### Finding the share of S replaced by Te that gives W2MoSe3S3 (single layer) a chosen lattice parameter a

We look for the share of S replaced by Te at which the lattice parameter a of W2MoSe3S3 (single layer) reaches 3.2546 Å within 0.0090 Å, and answer this with SevenNet-0 calculations in SevenNet. The available settings are 0, 33.3, 66.7 and 100 %, and no others.

The first run, at 100 %, gives 3.4301 Å. A first result above the target at the outermost setting leaves only one direction open. The search therefore turns to 33.3 % and finds 3.2902 Å. We move further in the same direction, to 0 %, since the last step falls short. This yields 3.2515 Å. This lies within the tolerance of the target, so the search ends. For exactly 3.2546 Å, interpolation between the runs suggests about 2.7 %.